## A worked search: effective electron mass across crystals that contain aluminium

Which crystal should we pick? The candidates are 10 crystals that contain aluminium. The goal is an effective electron mass of 0.258 mₑ, within 0.010 mₑ. We compute the effective electron mass of each candidate separately, with optB88-vdW in VASP. A note on structures. These were relaxed with PBEsol before the calculations here.

Each candidate's band gap is known from earlier calculations. The table lists them.

| candidate | band gap (eV) |
|---|---|
| Al5In3Sb8 (Cm) | 0.660 |
| ScAlN2 (Pna2_1) | 2.581 |
| LaYAl2O6 (P4/mmm) | 3.261 |
| Al5As3P2 (R3m) | 1.392 |
| Sc2AlGaO6 (P-6m2) | 3.266 |
| YAl3Ga3InN8 (Pm) | 1.972 |
| LuAl2GaO6 (C2/m) | 3.802 |
| Sc3Al2N5 (C2/m) | 0.536 |
| Al5InAs6 (Pmm2) | 1.297 |
| BaHfAl2O6 (P4/mmm) | 2.134 |

We can use a trend seen in crystals that contain aluminium. Those with a larger band gap mostly have a larger effective electron mass. Candidate one is Al5In3Sb8, with a result of 0.050 mₑ. With the result below the target, the search moved to Al5As3P2, whose band gap is larger at 1.392 eV, and obtained 0.338 mₑ. Fit a straight line to the last two points. The target falls at a band gap of roughly 1.189 eV. We pick Al5InAs6 (1.297 eV), the nearest one left. We get 0.221 mₑ. The search is over, and it found no match. Keep in mind what the rule told us. The wanted band gap lies between 1.297 eV and 1.392 eV. Every untried candidate falls outside this range. For reference, Al5InAs6 gave the closest result, 0.221 mₑ.